# Finding the share of O replaced by S that gives Li2O (antifluorite) the desired electronic permittivity

At which share of O replaced by S does the electronic permittivity of Li2O (antifluorite) come to 3.465, within 0.060? The question was answered with PBE calculations carried out in the unnamed plane-wave code. Runs are available at 0, 25, 50, 75 and 100 % and at no other settings, which means the setting in question can only be one of these.

A first calculation at 0 % yields 2.916. With the first run placed at an extreme setting and its result too low, the remaining choices all lay on one side of it. The search therefore continued with 50 %, and the result there was 3.585. Because the target lies between the values found at 0 % and 50 %, the next setting is 25 %, where the result is 3.297. Although 3.465 falls between the results of the adjacent settings 25 % and 50 %, neither lies within the tolerance, so the search ends without a match. The best available setting is 50 %, giving 3.585, and interpolating linearly between the two results gives about 40 %.